This experiment searches 8 crystals of space group Fm-3m for a band gap of 5.636 eV, allowing 0.100 eV either way. Each candidate is calculated separately with mBJ, using VASP. Lattice and atomic positions were taken from an earlier relaxation carried out with PBEsol. Known values of the mean atomic mass for the candidates are as follows.

| candidate | mean atomic mass (u) |
|---|---|
| Cs2LiIrC6N6 | 38.82 |
| Rb2SiF6 | 34.78 |
| ZrSnPb2O6 | 72.03 |
| Sr2ZrSnO6 | 48.12 |
| Sr2HfTiO6 | 49.76 |
| Ba2ZnTeO6 | 56.36 |
| Sr2MgSO6 | 32.76 |
| Ca2ZrSnO6 | 38.61 |

For crystals of space group Fm-3m, earlier results suggest that the mean atomic mass and the band gap mostly move in opposite directions. Candidates with a higher mean atomic mass are therefore expected to have a smaller band gap. We start with Sr2HfTiO6. Its band gap comes out as 3.684 eV. The result lies below the target, which points to a lower mean atomic mass. The next candidate is Cs2LiIrC6N6, with 38.82 u, and it gives 6.098 eV. Because the last result exceeds the target, Sr2ZrSnO6 is taken next for its higher mean atomic mass of 48.12 u. Its result is 5.572 eV. Sr2ZrSnO6 meets the target of 5.636 eV with 5.572 eV, after three runs.